Among 9 crystals of space group P2_1, I looked for one with a band gap of 2.48 eV within 0.10 eV, calculating the band gap with PBE in GPAW for one candidate at a time. All calculations start from structures that I relaxed previously with r2SCAN. The candidates and their known mean atomic masses are shown in the table below.

```
candidate  mean atomic mass (u)
Ge4SnPb                  102.74
Co2SiGe                   54.65
TiSiN2O                   23.99
ZrGeO4                    37.98
Ge4SnC                    70.21
SiGeP2O                   35.73
PtRuSiGe                  99.22
ZrHfO4                    55.62
ZrTiO4                    33.85
```

For crystals of space group P2_1, previous results indicate that the band gap is mostly smaller when the mean atomic mass is higher. This guided my selection. My first calculation was for SiGeP2O, giving 1.34 eV. That is too low. Moving to a lower mean atomic mass, I calculated TiSiN2O, whose mean atomic mass is 23.99 u, and found 2.47 eV. The crystal thus meets the criterion, and the search was complete after two runs.